Which pressure gives ScPb2PS6 (Fm-3m) a mean nearest-neighbour distance of 2.460 Å, within 0.003 Å? Calculations with PBEsol in Quantum ESPRESSO 7.5 will tell us. Before guessing, remember that the setting can only be 0, 2, 4 and 8 GPa, because those are the runs we are able to do.

The first run, at 8 GPa, gives 2.391 Å. We are too low at this point. The physics helps here: pressure usually brings the atoms closer together. So we move to 2 GPa, and that gives 2.440 Å. A straight line through the last two runs hits the target at about -0.4 GPa. The nearest available setting is 0 GPa, and there we get 2.461 Å. So we are within the tolerance of the target and can stop here.

All the runs just described are collected below, in the order they were carried out.

\begin{tabular}{lr}
\hline
pressure (GPa) & mean nearest-neighbour distance (Å) \\
\hline
8 & 2.391 \\
2 & 2.440 \\
0 & 2.461 \\
\hline
\end{tabular}